The question was at which biaxial strain in the (010) plane the in-plane stress of Ni2Ge (Pnma) reached −0.6 GPa, within 0.2 GPa. It was answered with CHGNet 0.3.0 calculations in the chgnet package. Runs were available for -1.5, -0.75, +0.75 and +1.5 %, and only for these.

The run at +0.75 % came first and yielded 0.7 GPa. The result up to this point was too high, and more stretching needs more tensile stress. The search accordingly moved to −0.75 %, where the value was −0.7 GPa. The result lay within the tolerance of the target, so no further runs were made.